The task is to locate the biaxial strain in the (001) plane at which MgHg3SeS3 (Pm) reaches a volume per atom of 26.61 Å³, with a tolerance of 0.05 Å³. Calculations were done with PBE in VASP. Only the following settings can be checked: -2, -1, 0, +1 and +2 %.

The first run, at 0 %, gives 26.89 Å³.

So far the value is too high, and stretching a crystal usually gives it more volume. On that basis -2 % is next. Outcome: 26.39 Å³.

The next setting comes from a straight line through the last two runs, which hits the target at roughly -1.1 %. Nearest available is -1 %, with 26.64 Å³.

The result meets the target (26.61 Å³) within tolerance. Search complete.